Finding the biaxial strain in the (001) plane that gives AlAs (zinc blende) a chosen band gap

Calculations with PBEsol in Quantum ESPRESSO 7.5 are used to find the biaxial strain in the (001) plane at which the band gap of AlAs (zinc blende) comes to 1.34 eV, within 0.01 eV. Only the settings -2.25, -1.5, -0.75 and 0 % are available for runs.

At -0.75 %, the first run yields 1.28 eV. The value is below the target, and a single run does not show which way to go. A second run at -1.5 % gives 1.21 eV. Drawing a straight line through the two latest points puts the target at roughly -0.11 %. At 0 %, the nearest available setting, the result is 1.34 eV. The target, 1.34 eV, is reached within the tolerance, so the search ends.